Calculations with LDA, carried out in CP2K, are used to find the pressure at which GaCo (CsCl type) has a change in volume per atom of -7.41 %, to within 0.30 %. At settings other than 5, 10, 15 and 20 GPa, no runs could be done.

The calculation at 5 GPa serves as a starting point and gives -2.17 %. The value from the first run is too high, and that run used the extreme setting. Accordingly, the search continues on the one remaining side with 10 GPa, which gives -4.09 %.

A straight line through the last two runs reaches the target at about 18.6 GPa. The nearest available setting is 20 GPa, which gives -7.41 %. The deviation from the target is now within the tolerance, and the search is concluded.